Which share of S replaced by Se gives AlGaS3 (Cm) a mean nearest-neighbour distance of 2.34 Å, within 0.01 Å? Runs with PET-OMAD-S in UPET are used to find it. Runs are available only at 0, 33.3, 50, 83.3 and 100 %.

The search starts at 100 %. The result is 2.44 Å. The starting setting was the most extreme one available. Its value exceeded the target. Settings on the far side do not exist, so the search moved the other way. With 50 %, the value is 2.36 Å. A straight line through the last two results meets the target near 38 %. The run at 33.3 % gives 2.34 Å. The value 2.34 Å at 33.3 % lies within the tolerance. The target of 2.34 Å is reached.

All runs are listed below in the order they were made.

```
share replaced (%),mean nearest-neighbour distance (Å)
100,2.44
50,2.36
33.3,2.34
```